**Searching among crystals of space group I4/mmm for a crystal with a prescribed density**

In this protocol the density of 9 crystals of space group I4/mmm is calculated one crystal after the other with PBE in the unnamed plane-wave code until one of them reaches 10.5 g/cm³ within 0.2 g/cm³.

Already available for every candidate is the mean atomic mass, listed in the following table.

\begin{tabular}{lr}
\hline
candidate & mean atomic mass (u) \\
\hline
Na & 23 \\
AlSe3 & 66 \\
Bi2Te & 182 \\
HfSn3O8 & 55 \\
Cd3O & 88 \\
ZrSb2S4 & 66 \\
NaIr2 & 136 \\
ScRu3 & 87 \\
Zn6O & 58 \\
\hline
\end{tabular}

Among crystals of space group I4/mmm, a higher mean atomic mass has in earlier results mostly gone together with a higher density. The search uses this to decide which candidate to try.

We begin with Zn6O, and the calculation gives 5.7 g/cm³. Because the last result is too low, we move to NaIr2, whose mean atomic mass of 136 u is higher. The calculation yields 10.4 g/cm³. This crystal thus meets the target within the tolerance, which concludes the search after two runs.